We want the pressure at which the density of YNiSb (half-Heusler) comes to 7.06 g/cm³, give or take 0.01 g/cm³, and we are finding it with PET-MAD-S 1.6 in UPET 0.3.1. Runs are only possible at 0, 1, 2 and 3 GPa.

At 3 GPa, the starting point, the result is 7.28 g/cm³. So far the result is too high. Since pressure raises the density, we moved to 1 GPa next, and that gave 7.14 g/cm³.

Following a straight line through the last two runs, the target should be near -0.1 GPa. At 0 GPa, the nearest setting available, we get 7.06 g/cm³. This meets the target of 7.06 g/cm³ within the tolerance, and the search is finished.